We searched 12 crystals that contain rubidium for a maximum zone-centre phonon frequency without LO shift of 420 cm⁻¹ (tolerance 40 cm⁻¹), calculating one candidate after another with SevenNet-l3i5 in SevenNet.

For each candidate, the bulk modulus from earlier calculations is as follows:

<table>
<tr><th>candidate</th><th>bulk modulus (GPa)</th></tr>
<tr><td>Rb2ZnPtCl6 (P-3m1)</td><td>16.6</td></tr>
<tr><td>RbAlSiO4 (P6_3)</td><td>61.7</td></tr>
<tr><td>CsRbSnCl6 (F-43m)</td><td>9.4</td></tr>
<tr><td>RbKFe4As4 (Cmmm)</td><td>48.3</td></tr>
<tr><td>RbZn2BO3F2 (R32)</td><td>26.7</td></tr>
<tr><td>RbKMg2F6 (P4/mmm)</td><td>64.7</td></tr>
<tr><td>Rb3Ta2NbO9 (P-3m1)</td><td>178.9</td></tr>
<tr><td>Cs2RbBr3 (I4/mmm)</td><td>10.2</td></tr>
<tr><td>RbLaSn2O6 (P4/mmm)</td><td>144.5</td></tr>
<tr><td>RbNbSe3 (Amm2)</td><td>44.2</td></tr>
<tr><td>Rb4MoS4 (P-43m)</td><td>8.3</td></tr>
<tr><td>Cs2RbCl3 (I4/mmm)</td><td>9.1</td></tr>
</table>

Going by earlier results for crystals that contain rubidium, candidates with a higher bulk modulus should mostly have a higher maximum zone-centre phonon frequency without LO shift, so the choice is made on that basis.

1. For RbLaSn2O6, the first candidate, the maximum zone-centre phonon frequency without LO shift is 655 cm⁻¹.
2. Too high. A lower bulk modulus should help, so RbKMg2F6 (64.7 GPa) comes next, giving 426 cm⁻¹.

This crystal matches the target of 420 cm⁻¹, and the search stops.